Search over share of As replaced by Te for a target lattice parameter a of Al6SbAs4P (C222)

The question is which share of As replaced by Te brings the lattice parameter a of Al6SbAs4P (C222) to 5.7569 Å within 0.0030 Å. It is answered by runs with r2SCAN in VASP 6.6.1. The available settings are limited to 0, 6.25, 12.5 and 25 %.

At 0 %, the first calculation gives 5.7288 Å. The first run used a setting at one end of the range. Its value was too low. Only settings on one side remain. The next run uses 6.25 %. It gives 5.7368 Å. By a straight line through the last two results, the target lies at about 22.0 %. The nearest setting available is 25 %. There the result is 5.7946 Å. A straight line through the last two runs reaches the target near 12.8 %. The nearest available setting is 12.5 %, which gives 5.7567 Å. This meets the target of 5.7569 Å. The search took four runs.